I searched for the pressure that gave LaScO3 (P-6m2) a volume per atom of 18.00 Å³ within 0.04 Å³, calculating each setting with vdW-DF-C09 in SIESTA. Only the settings 0, 1.5, 3 and 6 GPa were available for runs, so I could not check anything in between.

The first run, at 0 GPa, gave 18.46 Å³. The result so far was too high, and pressure lowers the volume per atom. That pointed to 3 GPa as the next setting, which gave 18.00 Å³. That matched the target of 18.00 Å³ within the tolerance, so I stopped.